The aim of this search is to find the biaxial strain in the (0001) plane at which the maximum zone-centre phonon frequency without LO shift of AlGaO3 (R-3) reaches 725 cm⁻¹, within 2 cm⁻¹. The question is answered with PET-MAD-S 1.6+D3(BJ) calculations in UPET. Runs can be carried out only at -1.6, -0.8, 0, +0.8 and +1.6 %, so the answer has to be found among these settings.

At +0.8 %, the first run gives a value of 715 cm⁻¹. This is too low, and a single run does not show which way the setting should move, so a second run is made at 0 %. It gives 726 cm⁻¹.

With this result the target of 725 cm⁻¹ is met within the tolerance, and the search ends. A closer estimate follows from interpolating between the runs, which gives about +0.073 % for exactly 725 cm⁻¹.